# Selection of crystals of space group I4/mmm that contain bismuth by bulk modulus

Which of 9 crystals of space group I4/mmm that contain bismuth has a bulk modulus of 35.9 GPa, to within 3.0 GPa? To answer this, the bulk modulus is calculated for individual candidates in turn, using PET-MAD-S 1.6 in UPET.

Earlier calculations provide the mean nearest-neighbour distance for each candidate. These values are given in the following table.

| candidate | mean nearest-neighbour distance (Å) |
|---|---|
| Ca2Bi | 3.27 |
| SrLaBi | 3.45 |
| Bi2SeO2 | 2.51 |
| BaSrBi | 3.46 |
| Bi2TeO2 | 2.56 |
| In3Au8Pd4Bi | 2.84 |
| InAu8Pd4Bi3 | 2.87 |
| PtBi2 | 2.97 |
| Bi2Cl5F | 2.54 |

Among crystals of space group I4/mmm that contain bismuth, a larger mean nearest-neighbour distance has in earlier results mostly gone with a lower bulk modulus. The choice of candidates is guided accordingly.

1. Starting with InAu8Pd4Bi3, the calculation yields a bulk modulus of 116.5 GPa.
2. To lower the result, the next crystal has a larger mean nearest-neighbour distance: BaSrBi, at 3.46 Å. Its calculation gives 23.7 GPa.
3. A linear estimate from the last two results places the target near a mean nearest-neighbour distance of 3.38 Å. The closest remaining candidate is SrLaBi, at 3.45 Å. Its result is 34.2 GPa.

This is the crystal in question, and no further candidates are examined.